Our target is a minimum direct gap of 1.379 eV for ZnTe (P6_422), with a tolerance of 0.008 eV. The setting we vary is the strain along [0001] under uniaxial stress, and each run uses DD-RSH-CAM in VASP 6.6.1. The relaxation of the structures was carried out with HSE06, before the calculations reported here. Calculations are available only at the following settings: 0, +0.75, +1.5 and +2.25 %.

Our first setting is +1.5 %. The result is 1.437 eV. The value is too high. With only one run we cannot tell the direction, so we try +2.25 % next and get 1.489 eV.

The linear estimate from the last two runs is about +0.66 %, so the next run is at +0.75 %, the nearest available setting. It gives 1.383 eV. That is close enough to 1.379 eV to fall within the tolerance, and the search stops after three runs.